For CuRuWMo (Pmm2), we look for the pressure that brings the volume per atom to 13.756 Å³, allowing a deviation of 0.020 Å³, and we do so by running PBEsol calculations in VASP. In answering this, we are restricted to the settings at which a run can be made, namely 0, 2.5, 5, 7.5 and 10 GPa.

We begin at 0 GPa, where the calculation yields 13.986 Å³.

So far the result is too high. Physics tells us that pressure lowers the volume per atom, and following that hint we move to 5 GPa, where the value comes out at 13.748 Å³.

That falls within the tolerance, so no further runs are needed, and the search is complete after two runs.

By interpolation between the runs, we can place the exact value of 13.756 Å³ at roughly 4.83 GPa.